This example shows how to search for the pressure that brings the maximum atomic spin moment of Ta3AlCo8 (R3m) to 0.383 μB, within 0.010 μB. Each run is a PBE calculation in GPAW. Runs are possible at 0, 5, 10 and 15 GPa, and at no other settings in between or beyond these.

We begin at 0 GPa, which gives 0.506 μB.

Our first run sat at one end of the range of settings, and the value it gave was too high. The only way forward is towards the other end, so we try 5 GPa next and obtain 0.447 μB.

Using a linear estimate based on the last two runs, the target should lie at about 10.4 GPa. We try 10 GPa, the nearest available setting, which gives 0.381 μB.

This lies within the tolerance, so the search is finished after three runs.